**Selecting a crystal by density of states near the Fermi level from among films with (010) faces**

Among 8 films with (010) faces, we look for one whose density of states near the Fermi level lies within 0.02 states/eV per atom of 0.32 states/eV per atom. The calculations use CP2K 2026.2 at the PBE+D3(BJ) level, one candidate at a time. Values of mean nearest-neighbour distance from earlier calculations are available for all candidates:

<table>
<tr><th>candidate</th><th>crystal structure</th><th>film</th><th>mean nearest-neighbour distance (Å)</th></tr>
<tr><td>Ba6SiGe3As2(010)</td><td>–</td><td>8 Å, As at the surface</td><td>2.9880</td></tr>
<tr><td>Ba6SiGe3Sb2(010)</td><td>–</td><td>8 Å, Sb at the surface</td><td>3.0284</td></tr>
<tr><td>Te(010)</td><td>Pm-3m</td><td>11.4 Å</td><td>3.1221</td></tr>
<tr><td>Al3Ag(010)</td><td>C2/m</td><td>4.4 Å</td><td>2.7431</td></tr>
<tr><td>SiGeC(010)</td><td>Imm2</td><td>6.8 Å</td><td>2.0056</td></tr>
<tr><td>CuSn4(010)</td><td>Ccce</td><td>12.1 Å</td><td>2.7564</td></tr>
<tr><td>Ba6SiGe3Pb2(010)</td><td>–</td><td>8 Å, Pb at the surface</td><td>3.0356</td></tr>
<tr><td>Ba2SiGe(010)</td><td>–</td><td>8 Å, Si at the surface</td><td>2.9587</td></tr>
</table>

Earlier results for films with (010) faces show that those with a larger mean nearest-neighbour distance mostly have a higher density of states near the Fermi level, and this guides the choice of the next candidate. The search starts with Ba2SiGe(010). Its density of states near the Fermi level comes out at 0.89 states/eV per atom. The result lies above the target. We therefore move to a smaller mean nearest-neighbour distance and try SiGeC(010) (2.0056 Å), which gives 0.17 states/eV per atom. As the value falls short of the target, a crystal with a larger mean nearest-neighbour distance is chosen next. This is Al3Ag(010), at 2.7431 Å, and the result is 0.33 states/eV per atom. As this falls within the tolerance, the search ends with this crystal after three runs.